The Young's modulus across crystals that contain niobium and a match to the target

Here is how I searched 9 crystals that contain niobium for a Young's modulus of 325 GPa, to within 10 GPa. Each candidate was calculated separately with PET-MAD-S 1.6 in UPET.

I already had the mean nearest-neighbour distance of every candidate from previous calculations, listed below.

```json
[
  {"candidate": "Nb6SiC2N3", "structure": "Amm2", "mean nearest-neighbour distance (Å)": 2.275},
  {"candidate": "NbV2CN2", "structure": "Amm2", "mean nearest-neighbour distance (Å)": 2.043},
  {"candidate": "NbAl2Ir", "structure": "P4/mmm", "mean nearest-neighbour distance (Å)": 2.751},
  {"candidate": "TaNbVN3", "structure": "P-6", "mean nearest-neighbour distance (Å)": 2.063},
  {"candidate": "Ta2NbGe6", "structure": "C222", "mean nearest-neighbour distance (Å)": 2.655},
  {"candidate": "NbW3", "structure": "Fm-3m", "mean nearest-neighbour distance (Å)": 2.774},
  {"candidate": "TaNbS2F4", "structure": "P4/mmm", "mean nearest-neighbour distance (Å)": 2.106},
  {"candidate": "TaNb6", "structure": "I4/mmm", "mean nearest-neighbour distance (Å)": 2.870},
  {"candidate": "Ta3NbC4", "structure": "I4/mmm", "mean nearest-neighbour distance (Å)": 2.223}
]
```

From what we already know about crystals that contain niobium, a lower Young's modulus usually comes with a larger mean nearest-neighbour distance. That guided the next pick. First up was Ta3NbC4, at 352 GPa. Too high. Next I took Nb6SiC2N3, whose mean nearest-neighbour distance is larger (2.275 Å), and got 323 GPa. So this is the crystal I was looking for, and I stopped after two runs.